## A search over pressure for a target lattice parameter c of MgCdCu2O4 (P4mm)

We want to find the pressure at which the lattice parameter c of MgCdCu2O4 (P4mm) reaches 6.0449 Å, within 0.0300 Å. To answer this, we run calculations with r2SCAN+rVV10 in VASP 6.6.1. Our runs are limited to the settings 0, 2.5, 5 and 7.5 GPa.

We begin with a run at 0 GPa, which gives 6.6888 Å. The current value is too high, and pressure usually shortens the lattice parameters. The next setting is therefore 5 GPa. It returns 6.1752 Å. We are moving the right way but have not yet reached the target, so we continue to 7.5 GPa and obtain 6.0298 Å. The result falls within the tolerance, so no further run is needed.

The following table summarises each run of this search in the order it takes place.

| pressure (GPa) | c (Å) |
|---|---|
| 0 | 6.6888 |
| 5 | 6.1752 |
| 7.5 | 6.0298 |